You wanted to know what biaxial strain in the (001) plane brings the maximum zone-centre phonon frequency without LO shift of Y2Sc5GaN8 (P4/mmm) to 646 cm⁻¹, give or take 3 cm⁻¹. I ran SevenNet-l3i5 calculations in SevenNet 0.13.0 to find out. I should mention that I'm limited to -2, -1, 0, +1 and +2 %, and runs at any other setting aren't possible.

Starting at 0 %, I obtained 635 cm⁻¹. Too low, then, though from one point there's no telling which way to go. I therefore did a second run at −1 %, which came out at 622 cm⁻¹.

Drawing a straight line through the last two results gives about +0.8 % for the target. The closest setting I could use was +1 %, and there the result was 647 cm⁻¹. That falls within the tolerance, so no further runs were needed.